Using PBE in VASP, we calculate the band gap of 10 crystals that contain scandium one at a time until one reaches 2.411 eV, within 0.090 eV. We already know the mean nearest-neighbour distance of each candidate from previous calculations. The values are as follows.

| candidate | mean nearest-neighbour distance (Å) |
|---|---|
| Sc2AlBiO6 (R32) | 1.9696 |
| Sc2Al3Fe (R-3m) | 2.7320 |
| ScNbSi2 (Pmc2_1) | 2.5453 |
| LiScAs2O7 (C2) | 1.7747 |
| YSc3In3N7 (I4mm) | 2.2749 |
| Sc2AlGaSb4 (P4/mmm) | 2.9047 |
| Sc3GaN4 (Pmmm) | 2.2142 |
| ScVH2 (Pmmm) | 1.8457 |
| ScAlGa2N4 (P3m1) | 1.9644 |
| Sc3InN4 (P-6m2) | 2.1620 |

For crystals that contain scandium, earlier results link a larger mean nearest-neighbour distance to a smaller band gap in most cases. We let this steer the search.

We start with Sc2AlGaSb4, whose band gap comes out at 0.000 eV.

The result falls short, so we pick Sc3InN4, whose mean nearest-neighbour distance is smaller at 2.1620 Å. We obtain 1.183 eV.

Too low. A smaller mean nearest-neighbour distance should help, so we try LiScAs2O7 (1.7747 Å) and get 3.465 eV.

A linear estimate from the last two results points to a mean nearest-neighbour distance of about 1.9536 Å. We take ScAlGa2N4, at 1.9644 Å the closest remaining candidate, and obtain 2.354 eV.

This is the crystal we are looking for, so the search stops here.